# Which of the crystals of three elements has the effective hole mass we want

The question is which of 8 crystals of three elements reaches an effective hole mass of 0.63 mₑ, give or take 0.03 mₑ. Each candidate gets its own PW91 calculation in GPAW. The geometries come from an earlier relaxation with PBEsol. Earlier calculations give us the band gap for each candidate, listed here:

```
candidate  structure  band gap (eV)
AlGa2N3         P3m1          2.506
MgSn3O4           Pm          0.964
BaZrS3          P3m1          1.279
CdCO3           R-3c          2.861
Mg3Ti2O7      Cmc2_1          2.946
Zn6Te5Se          C2          1.236
LiYTe2          R-3m          0.823
MgZn2Se3       I-4m2          1.673
```

Looking at earlier results for crystals of three elements, we see that a larger band gap usually comes with a larger effective hole mass. That tells us where to look. We begin with Mg3Ti2O7 and get an effective hole mass of 1.02 mₑ. Since the result is above the target, we pick MgZn2Se3 with its smaller band gap of 1.673 eV. That gives 0.32 mₑ. Since the result is below the target, we pick AlGa2N3 with its larger band gap of 2.506 eV. That gives 0.61 mₑ. This crystal fits, and the search ends after three runs.